At which share of S replaced by Te does the mean nearest-neighbour distance of Mg2HgSeS2 (P3m1) reach 2.496 Å, within 0.005 Å? Calculations with PBEsol in Quantum ESPRESSO 7.5 are used to answer this question. Within this study, a crystal can be computed at 0, 12.5, 50, 87.5 and 100 % only.

Starting at 50 % gives a value of 2.567 Å.

Too high, then, though one run cannot tell which way to adjust. A second run at 12.5 % produces 2.509 Å.

A straight line through the previous two results meets the target at approximately 4 %. Running at the nearest available setting, 0 %, gives 2.496 Å.

That is close enough to the target of 2.496 Å, so the search stops after three runs.

The table below lists every run described above, in the order in which the runs were carried out.

```
share replaced (%)  mean nearest-neighbour distance (Å)
50                                                2.567
12.5                                              2.509
0                                                 2.496
```